# Finding the pressure that gives W2MoO9 (P4/mmm) a desired lattice parameter c

At which pressure does the lattice parameter c of W2MoO9 (P4/mmm) come to 11.35 Å, within 0.01 Å? We settle this by calculations with PBEsol in VASP. Calculations are available only at the following settings: 0, 2, 4 and 8 GPa.

Starting at 0 GPa, the result is 11.41 Å. The value so far is too high. Since pressure usually shortens the lattice parameters, the next setting to try is 2 GPa, which gives 11.38 Å. A straight line through the last two runs reaches the target at about 4.0 GPa. The nearest available setting is 4 GPa, which gives 11.35 Å. This is within the tolerance, so the search ends here after three runs.